### Searching crystals of space group P3m1 that contain oxygen for a chosen density

This search goes through 8 crystals of space group P3m1 that contain oxygen to find a density of 5.73 g/cm³, within 0.05 g/cm³. One candidate is calculated at a time, using SevenNet-l3i5 in SevenNet.

The mean atomic mass is already known for every candidate:

| candidate | mean atomic mass (u) |
|---|---|
| Zn3CdO4 | 47 |
| MnZnO2 | 38 |
| MnZnTeO | 66 |
| LaYO3 | 55 |
| GdScO3 | 50 |
| LaLuSO2 | 76 |
| ZnHgO2 | 74 |
| Zn5CuO6 | 41 |

Previous results for crystals of space group P3m1 that contain oxygen suggest a link: a higher mean atomic mass mostly comes with a higher density. The choice of candidates follows this.

For a start, LaLuSO2 is taken. Its density is 5.82 g/cm³.

Too high. The search moves to a lower mean atomic mass and takes ZnHgO2 (74 u). Its result is 8.15 g/cm³.

For ZnHgO2 the value went the wrong way, contrary to the rule of thumb. The mean atomic mass alone does not decide the outcome, and the search continues. Since the value is too high, MnZnO2 is chosen next for its lower mean atomic mass, 38 u. It gives 4.78 g/cm³.

The last two results, on a straight line, point to a mean atomic mass of about 48 u. Among those left, Zn3CdO4 is closest with 47 u. Its result is 5.74 g/cm³.

This crystal meets the target, which ends the search after four runs.